Sheets that contain tin screened for band gap

The task is to find which of 11 sheets that contain tin has a band gap of 2.256 eV, within 0.060 eV. The band gap is calculated for one candidate at a time with PBE+D3(BJ) in VASP 6.6.1.

Values of mean nearest-neighbour distance for each candidate, from earlier calculations, are listed below.

| candidate | form | mean nearest-neighbour distance (Å) |
|---|---|---|
| PtSnSe3S | single layer | 2.50 |
| GeSn3Se4S4 | 2 layers | 2.56 |
| ZnSnTe2 | 2 layers | 2.71 |
| Hf2SnS6 | 2 layers | 2.52 |
| ZrSn2S6 | 2 layers | 2.57 |
| SnO2 | 2 layers | 2.12 |
| Sn3SeS5 | 3 layers | 2.60 |
| CdSnS2 | 2 layers | 2.55 |
| TaSnTe4 | single layer | 2.82 |
| Ta2SnSe6 | single layer | 2.64 |
| SnS2 | turned 180°, S over a deeper S | 2.58 |

Among sheets that contain tin, a larger mean nearest-neighbour distance has mostly been found together with a smaller band gap in earlier results. This trend is used to select candidates.

1. The first candidate is GeSn3Se4S4. Its band gap comes out as 0.422 eV.
2. Since the value is below the target, PtSnSe3S is chosen next for its smaller mean nearest-neighbour distance of 2.50 Å. It yields 0.763 eV.
3. Below target. Next is SnO2, with a smaller mean nearest-neighbour distance (2.12 Å). Result: 2.282 eV.

This meets the target of 2.256 eV, so the search ends with this crystal after three runs.